We search 14 films that contain tellurium for an electron affinity of 3.841 eV, within 0.060 eV, calculating one candidate at a time with PBE in VASP 6.6.1. For reference, the table lists the band gap of each candidate, taken from earlier calculations.

```
candidate         crystal structure                     film  band gap (eV)
LiInTe2(110)                  I-42d                    6.9 Å          1.660
MgCdTe2(11-20)                 P3m1                    9.3 Å          1.992
Mg2ZnTe2S(11-20)               P3m1                    4.3 Å          2.545
MgPbTeSe(11-20)                 R3m                    8.5 Å          1.593
ZnHg2Te3(010)                  Imm2                   20.6 Å          0.297
MgTe(001)                         –  12 Å, Te at the surface          0.744
Pb3Te2Se(10-10)               P-3m1                   15.8 Å          0.625
Sn4PbTe5(110)                I4/mmm                    6.4 Å          0.693
Zn3Te2S(010)                     Cm                   12.6 Å          1.433
Sc2GeTe2Se2(100)               Imm2                    8.5 Å          0.550
TeO2(010)                P2_12_12_1                    7.7 Å          3.046
Pb6Te2SeS3(100)                C2/m                   13.2 Å          0.953
MnCdTe2(11-20)                P-3m1                    8.5 Å          0.222
Sb4Te3Se3(110)                 C2/m                    7.0 Å          0.844
```

Within films that contain tellurium, those with a larger band gap have in earlier results mostly shown a smaller electron affinity, so the band gap serves as a guide when choosing among the candidates. Beginning with Sc2GeTe2Se2(100), we find an electron affinity of 4.082 eV. The value is too high. A larger band gap should help, so we take Sb4Te3Se3(110), whose band gap is 0.844 eV, and obtain 4.158 eV. The result for Sb4Te3Se3(110) moved away from the target, against the rule of thumb, so the band gap is not all that counts. The search continues nonetheless. Since the result is above the target, we turn to a crystal with a larger band gap, namely Zn3Te2S(010) (1.433 eV). It gives 3.805 eV. This crystal satisfies the target of 3.841 eV, which ends the search.